To determine the biaxial strain in the (111) plane that gives HgSe (zinc blende) a strain normal to the plane of −1.07 % (within 0.20 %), I performed calculations with r2SCAN in VASP 6.6.1. Calculations are available only at the following settings: -2.4, -1.2, +1.2 and +2.4 %.

I started the search at −1.2 %, where the value comes out as 1.13 %. The search has so far produced a value that is too high. As a crystal that is stretched in a plane usually gets thinner across it, the setting to try next is +2.4 %. Its result is −2.12 %. A straight line through the last two runs reaches the target at about +1.2 %. The nearest available setting is +1.2 %, and there I obtain −1.10 %. This meets the target of −1.07 % within the tolerance, which concludes the search.

The table below lists all the runs described above, in the order in which I made them.

```
strain (%)	normal strain (%)
-1.2	1.13
2.4	-2.12
1.2	-1.10
```